This section determines the biaxial strain in the (0001) plane at which BaCaF4 (R-3m) attains a band gap of 6.53 eV, within 0.01 eV, using AM05 calculations carried out in SIESTA. For the structures themselves, a prior relaxation with PBE was used. Calculations are available at -1, 0, +1 and +2 % and at no other settings.

At +2 %, the starting point, the result is 6.42 eV. The first run was placed at one end of the range of settings, and its result came out too low. Only settings on one side are left to try, so the search moves to +1 %, which gives 6.46 eV. Drawing a straight line through the two latest points, one expects the target at roughly -0.8 %. At -1 %, the nearest setting available, the calculation gives 6.53 eV. With this result inside the tolerance, the search stops here, having taken three runs.